We search 13 films that contain tellurium for one with an electron affinity of 3.23 eV, within 0.04 eV. One candidate at a time is calculated with HSE06 in the unnamed code. Earlier calculations give the band gap of each candidate, as listed below.

| candidate | crystal structure | film | band gap (eV) |
|---|---|---|---|
| MgZnTe2(110) | I-42d | 6.7 Å | 2.8 |
| Sc2TeS2(010) | Immm | 5.1 Å | 2.6 |
| MgHgTe2(110) | I-42d | 9.1 Å | 2.2 |
| Al2CuAgTe4(100) | I-42m | 9.1 Å | 1.4 |
| MgAg2GeTe4(100) | I-42m | 9.5 Å | 0.9 |
| ZnTe(11-20) | P6_422 | 5.0 Å | 1.9 |
| Ag2GeTeS2(100) | Imm2 | 6.2 Å | 1.5 |
| Ag2SnTe2Se(010) | Cmc2_1 | 6.7 Å | 1.7 |
| Cd4HgTe4Se(100) | Imm2 | 9.1 Å | 2.0 |
| Ga2GeTe(110) | I-42d | 4.2 Å | 1.7 |
| Zn2BeTeSe2(11-20) | P3m1 | 6.0 Å | 2.7 |
| Mg2Zn3TeSe4(11-20) | R3m | 6.2 Å | 3.0 |
| In2CuAgTe2Se2(100) | C2 | 12.2 Å | 1.3 |

Among films that contain tellurium, a larger band gap mostly goes with a smaller electron affinity, as earlier results show. We use this to choose among the candidates.

1. We start with In2CuAgTe2Se2(100), which gives 4.16 eV.
2. The value exceeds the target, so a crystal with a larger band gap comes next. For Sc2TeS2(010), with 2.6 eV, the result is 3.50 eV.
3. To lower the result, we choose a larger band gap. The candidate MgZnTe2(110) (2.8 eV) gives 3.25 eV.

The value is within the tolerance. This crystal is therefore the one sought, and the search ends after three runs.